Finding the pressure that gives Si2GeSn (P3m1) the wanted mean nearest-neighbour distance

Here we search for the pressure that gives Si2GeSn (P3m1) a mean nearest-neighbour distance of 2.4318 Å, within 0.0020 Å. Each run is a calculation with MACE-MPA-0 in MACE 0.3.16. The available settings are 0, 1, 2 and 4 GPa, and runs can only be done at these values.

At 0 GPa, the first calculation gives 2.4440 Å. So far the value is too high. Here some physics helps: pressure usually brings the atoms closer together. Following that, we try 1 GPa and get 2.4329 Å. This falls within the tolerance, so the search is finished.